## A search over biaxial strain in the (010) plane for the wanted volume per atom of SrNb2C2 (P2/m)

Take SrNb2C2 (P2/m). We change its biaxial strain in the (010) plane until the volume per atom is 18.19 Å³, within 0.05 Å³. The calculations are BLYP, done in SIESTA 5.4.2. The catch is that runs exist for -2, -1, 0, +1 and +2 % and for nothing in between.

The first run is at 0 %. It gives 18.47 Å³. The value came out too high. What we know is that stretching a crystal usually gives it more volume. So -1 % is the sensible next step. It gives 18.21 Å³. This is close enough to 18.19 Å³. We are done, after two runs.